Here we search among 9 crystals of space group P2_1/c for one with a minimum direct gap of 1.0 eV, within 0.1 eV. Each candidate is calculated in turn with r2SCAN in GPAW. Each candidate comes with a known mean atomic mass, as listed below.

| candidate | mean atomic mass (u) |
|---|---|
| LuScAl2Se6 | 75 |
| TiGeO4 | 31 |
| Pb2O3 | 92 |
| LaYAl2O6 | 38 |
| Sn2O3 | 57 |
| Ge2O3 | 39 |
| Ca2ZrSnS6 | 48 |
| SnSiO4 | 35 |
| Na3LuF6 | 36 |

To choose the next candidate, we rely on a trend seen in earlier results for crystals of space group P2_1/c: a higher mean atomic mass mostly comes with a smaller minimum direct gap.

Our first choice is SnSiO4. Its minimum direct gap is 3.0 eV. The value is too high. Sn2O3 has a higher mean atomic mass, namely 57 u, so it comes next, giving 1.7 eV. The straight line through the last two results meets the target at a mean atomic mass of about 69 u, so LuScAl2Se6, with 75 u, comes next. It gives 1.0 eV. The value agrees with the target within the tolerance, and the search is complete after three runs.